Finding the strain along [010] under uniaxial stress at which LaGa2Ni (Cmmm) reaches a target volume per atom

In this protocol the strain along [010] under uniaxial stress is varied until the volume per atom of LaGa2Ni (Cmmm), calculated with PBE in the unnamed code, matches 20.31 Å³ within 0.02 Å³. Runs are available at 0, +1.2, +2.4 and +3.6 % and at no other setting.

Starting at 0 %, we obtain 20.10 Å³. As the current result is too low and stretching a crystal usually gives it more volume, the search continues on the side this indicates, with +2.4 %. That run gives 20.32 Å³.

The result therefore agrees with the target of 20.31 Å³ within the tolerance, and no further runs are needed. If the runs are interpolated, the setting at which the value is exactly 20.31 Å³ comes to about +2.29 %.